There are 12 crystals that contain silicon to choose from. We want one whose band gap is 6.7 eV, to within 0.3 eV. The band gap is calculated for each candidate in turn, with the unnamed code at the r2SCAN+D4 level. Known values of mean atomic mass for the candidates:

```
candidate            mean atomic mass (u)
NiSi (P2_13)                        43.39
SiO2 (P4_12_12)                     20.03
SiC (zinc blende)                   20.05
Hf3Si2 (P4/mbm)                    118.33
BaSiO3 (P2_12_12_1)                 42.68
SiF4 (I-43m)                        20.82
VSi2 (P6_422)                       35.70
CaFeSi2O6 (C2/c)                    24.81
SiS2 (Ibam)                         30.74
SiS2 (I-42d)                        30.74
SiO2 (C2/c)                         20.03
Si3N4 (P6_3/m)                      20.04
```

We pick candidates using earlier results for crystals that contain silicon. In that group, a higher mean atomic mass mostly means a smaller band gap.

The first candidate is VSi2. Its band gap comes out as 0.0 eV.

Too low. We move to a lower mean atomic mass and try SiO2 (P4_12_12) (20.03 u). The result is 6.4 eV.

The result is close enough to the target. So this crystal is the one we wanted.